The search described below seeks the biaxial strain in the (001) plane at which Si4GeSnN8 (Pm) has a volume per atom of 12.047 Å³, within 0.010 Å³, with every run done with MACE-MPA-0 in MACE. Runs are available at -0.5, 0, +0.5 and +1 % and at no other settings, which means the setting in question can only be one of these.

A first calculation at +0.5 % yields 11.977 Å³. It is known that stretching a crystal usually gives it more volume. With the current value too low, this pointed the search toward +1 %, and the run there gave 12.052 Å³. This lies within the tolerance, so the search ends here after two runs. An interpolation between the runs places the exact value of 12.047 Å³ at roughly +0.967 %.